At which pressure does the minimum direct gap of Ga3In2P5 (R3m) come to 0.852 eV, within 0.008 eV? We answer this with PBEsol calculations in the unnamed plane-wave code. Runs are available at 0, 2, 4 and 6 GPa and at no other setting.

The first run, at 0 GPa, gives 0.781 eV.

Because the first run sits at an extreme setting and falls short of the target, every remaining candidate lies on one side of it. The next run uses 2 GPa and yields 0.854 eV. With this the search reaches 0.852 eV within the tolerance and stops.